# Memo: which of the crystals of space group Imm2 meets the wanted band gap

Goal: among 15 crystals of space group Imm2, find one with a band gap of 1.27 eV within 0.20 eV. The band gap is computed with PBE in VASP for one candidate after another. Known values of the mean atomic mass for all candidates:

```
candidate,mean atomic mass (u)
NbVAsP,62.44
Zr3Hf,113.04
GdZnCu,95.39
Zn3Se2S,64.36
Al2GaP3,36.10
GeBi2Te3S,129.35
MnGe3Se2S2,61.86
Hf3Si3N8,52.27
MgCd2Te2S,89.40
NaLiSi2,21.52
Na3LiBrCl3,32.77
HfTiTaN3,74.89
Mg6Zn5In,48.96
ZrTi2GeO8,32.30
Si2N2O,20.04
```

Earlier results for crystals of space group Imm2 show that those with a higher mean atomic mass mostly have a smaller band gap. This relation guides the choice among the candidates. The first calculation, for Na3LiBrCl3, gives a band gap of 4.43 eV. The value lies above the target, which points to a higher mean atomic mass. The next candidate is GdZnCu, with 95.39 u, and it yields 0.00 eV. A straight line through the last two results puts the target at a mean atomic mass of about 77.44 u. Of the remaining candidates, HfTiTaN3 comes nearest (74.89 u), and it gives 0.00 eV. That is too low, so the next candidate should have a lower mean atomic mass. I chose Hf3Si3N8, whose mean atomic mass is 52.27 u. It gives 1.29 eV. The result meets the target value 1.27 eV, so this is the crystal I was looking for.